## Search among crystals that contain titanium for a given density of states near the Fermi level

Among 9 crystals that contain titanium, we look for one with a density of states near the Fermi level of 0.708 states/eV per atom, to within 0.020 states/eV per atom. Candidates are calculated one after another with PBEsol in VASP. From earlier calculations, the mean nearest-neighbour distance of every candidate is known. The values are:

| candidate | mean nearest-neighbour distance (Å) |
|---|---|
| LaTi2S4I (P4/mmm) | 2.4689 |
| TiNbIr6 (P-6m2) | 2.7096 |
| Ti3Mo2 (R-3m) | 2.6267 |
| Ti3NbAl4 (P4/mmm) | 2.7928 |
| La2ScTiO6 (P4/mmm) | 2.1319 |
| TiGe (Cmcm) | 2.5444 |
| TiGeSnC (Pmm2) | 2.1995 |
| Ti4NbC2N3 (R3m) | 2.1250 |
| Ti2NiSi (I-4m2) | 2.5396 |

Within crystals that contain titanium, earlier results show that candidates with a larger mean nearest-neighbour distance mostly have a higher density of states near the Fermi level. The next candidate is chosen accordingly. We start with Ti4NbC2N3. The result is 0.377 states/eV per atom. The value is below the target. The next candidate, LaTi2S4I, has a larger mean nearest-neighbour distance of 2.4689 Å and yields 0.569 states/eV per atom. Linear estimate: mean nearest-neighbour distance about 2.7179 Å. Nearest remaining candidate: TiNbIr6, 2.7096 Å. Result: 0.552 states/eV per atom. Contrary to the rule of thumb, TiNbIr6 lies further from the target. Hence the mean nearest-neighbour distance does not decide alone, and the search goes on. Since the value is below the target, we move to a larger mean nearest-neighbour distance and take Ti3NbAl4, whose mean nearest-neighbour distance is 2.7928 Å. The result is 0.710 states/eV per atom. The result is within the tolerance, so this is the crystal that was looked for.